Goal: find the strain along [100] under uniaxial stress at which the volume per atom of ZrTi3Si4 (Pmmm) reaches 14.955 Å³, within 0.004 Å³. Calculations with PBEsol in VASP 6.6.1 are used to answer this. Only -1, 0, +1 and +2 % are available as settings for the runs.

Run 1, at 0 %, comes out at 14.985 Å³. Result too high at this point. It is known that stretching a crystal usually gives it more volume. Following that, −1 % was tried and gave 14.957 Å³. This meets the tolerance. Search finished.